# Finding the strain along [010] under uniaxial stress that gives Si2GeN4 (P1) its wanted band gap

At which strain along [010] under uniaxial stress does the band gap of Si2GeN4 (P1) reach 3.592 eV, within 0.004 eV? Calculations with PBEsol in the unnamed plane-wave code answer this. Only the settings -0.5, 0, +0.5 and +1 % are available for a run, and the search stays within them.

We start at -0.5 % and obtain 3.678 eV. The search starts at the end of the available range, but the value there is too high. As a result, every remaining candidate lies on one side, and +0.5 % comes next. It yields 3.626 eV. The last two runs, joined by a straight line, point to about +1.15 %. At +1 %, the nearest available setting, we find 3.594 eV. The result falls within the tolerance, which completes the search.